We searched for the biaxial strain in the (11-20) plane that brought the density of Ru (hcp) to 12.61 g/cm³, to within 0.03 g/cm³, using r2SCAN calculations in VASP. Only a fixed set of settings was available for the simulations: -3.6, -2.4, -1.2 and 0 %.

The first run, at 0 %, gave 12.39 g/cm³. With the current value too low, the search drew on a basic fact: stretching a crystal usually lowers its density. Following it, the next run was made at −2.4 % and gave 12.79 g/cm³. Fitting a straight line to the last two runs gave an estimate of about −1.3 %. The closest available setting was −1.2 %, and it yielded 12.59 g/cm³. The value was within the tolerance of the target, which ended the search after three runs.